# Search over biaxial strain in the (001) plane for a target volume per atom in HfN (rock salt)

The aim here is to find the biaxial strain in the (001) plane at which HfN (rock salt) has a volume per atom of 11.384 Å³, within 0.010 Å³. The volume per atom was calculated with PET-OMat-S in UPET 0.3.1. Runs could be performed only at -1.5, -1, -0.5 and 0 %.

The search begins at 0 %, with a result of 11.650 Å³. At this point the value is too high. It is known that stretching a crystal usually gives it more volume. Following this, we chose −1 %, which gives 11.472 Å³.

Fitting a straight line to the last two points gives an estimate of about −1.49 %. The next run is at the nearest available setting, −1.5 %, and gives 11.384 Å³. That result lies within the tolerance, so the search stops after three runs.